### In search of the right biaxial strain in its plane: the effective electron mass of MgSnO2 (single layer)

At which biaxial strain in its plane does the effective electron mass of MgSnO2 (single layer) reach 0.717 mₑ, within 0.006 mₑ? Calculations with PBEsol in Quantum ESPRESSO are used to answer this question. Before these calculations, the structures were relaxed with a different method, r2SCAN. Within this study, a crystal can be computed at -2, -1, 0 and +1 % only.

At 0 %, the starting point, the calculation returns 0.759 mₑ. The value exceeds the target. Since one point alone gives no direction, a further run follows at +1 %, yielding 0.797 mₑ.

Drawing a straight line through the last two points places the target near -1.1 %. The run is made at -1 %, the nearest possible setting, and returns 0.721 mₑ. The value is acceptably close to 0.717 mₑ, and no further runs are required.